For 12 crystals of three elements, the band gap is computed one by one with PBE using GPAW, until a value of 2.737 eV within 0.100 eV is found. Structural relaxation was carried out in advance with LDA. The candidates are listed below together with their known mean atomic mass.

| candidate | structure | mean atomic mass (u) |
|---|---|---|
| Si3SnO8 | R3m | 28 |
| ScAlO3 | R-3 | 24 |
| ZrTa2Fe | P4/mmm | 127 |
| ScAlO3 | cubic perovskite | 24 |
| NbCo6Mo | P4/mmm | 68 |
| Rb2Cr2O7 | C2/c | 35 |
| ScInO3 | P6_3/mmc | 42 |
| Sc3In2N5 | Immm | 43 |
| Ga2BiAs | R3m | 106 |
| NbRuN2 | P2/m | 55 |
| Zn4TeSe3 | Cm | 78 |
| Li6NiCl8 | Fm-3m | 26 |

Among crystals of three elements, those with a higher mean atomic mass have mostly been found to have a smaller band gap. The choice is guided accordingly. Starting with Zn4TeSe3, the result is 1.040 eV. As the value lies below the target, Sc3In2N5 is selected, having a lower mean atomic mass of 43 u. It gives 1.015 eV. For Sc3In2N5, the rule of thumb fails, as the result departs from the target. Other factors besides the mean atomic mass must play a part, and the search proceeds. Since the result is too low, a lower mean atomic mass is required. The candidate ScAlO3 (R-3) (24 u) gives 4.603 eV. A straight line through the last two results puts the target at a mean atomic mass of about 34 u. Of the remaining candidates, Rb2Cr2O7 comes nearest (35 u) and gives 2.736 eV. This crystal is accordingly taken as the one that was looked for, and no further crystals are examined.